Which crystal to pick among films with (010) faces for a target ionisation energy

Which of 16 films with (010) faces has an ionisation energy of 7.4 eV, within 0.1 eV? The ionisation energy was calculated with HSEsol in VASP, one candidate at a time. Structures were relaxed with r2SCAN first, and the properties were then calculated on those fixed structures with a different method.

The table lists the band gap of the candidates, as obtained in earlier calculations.

```
candidate          crystal structure    film  band gap (eV)
B3SbAs2(010)                    Imm2  10.5 Å           0.67
ZnHg2Te3(010)                   Imm2  20.6 Å           0.95
Li2TiO3(010)                    C2/c  12.8 Å           3.37
Ga2In2SbAs3(010)                  Cm   8.4 Å           1.51
Cd2Pb3Se5(010)                  C2/m   9.0 Å           1.64
GaIn2AsP2(010)                    Cc  18.5 Å           1.62
Cu2GeS3(010)                      Cc   5.6 Å           0.72
In3SbAsP(010)                   Imm2   8.9 Å           1.22
Zn5TeSeS3(010)                  Imm2   3.9 Å           2.78
TiGeO4(010)                     Cmmm   9.8 Å           2.26
ZrTiO4(010)                   P2_1/m   3.8 Å           5.67
Sc2HfGeO7(010)                    Cm   8.8 Å           5.57
Sc5GaN6(010)                    C2/m   4.7 Å           0.38
MgV2O6(010)                     C2/m   3.5 Å           4.11
Pb5Se2S3(010)                   Immm  12.2 Å           1.74
Cd2Hg3Te3Se2(010)                 Cm   6.9 Å           1.66
```

Earlier results for films with (010) faces show that those with a larger band gap mostly have a higher ionisation energy. This guides the choice of the next candidate.

Starting with MgV2O6(010), the calculated ionisation energy is 8.6 eV. Since the value is too high, the next candidate should have a smaller band gap. That is Zn5TeSeS3(010), at 2.78 eV, and it yields 5.7 eV. Drawing a straight line through the two most recent results gives a band gap of roughly 3.56 eV. Among those left, Li2TiO3(010) (3.37 eV) is nearest, and its result is 7.4 eV. That settles it. This crystal is the one looked for, after three runs in total.